Goal: find the strain along [001] under uniaxial stress at which ZrHfO4 (P-4m2) has a band gap of 4.21 eV, within 0.01 eV. We use AM05 calculations in VASP 6.6.1. Values are available at -1.5, -1, -0.5 and 0 %. Other settings have no entries.

The search begins at 0 %, with a result of 4.24 eV. The first run used a setting at one end of the range. Its result was too high. Only settings on one side are left. The next run uses -0.5 % and gives 4.19 eV. No setting meets the target. -0.5 % and 0 % are neighbours, and the target of 4.21 eV lies between their results. Neither result is within the tolerance. The closest is -0.5 %, with 4.19 eV. A straight line between the two results reaches 4.21 eV at about -0.30 %.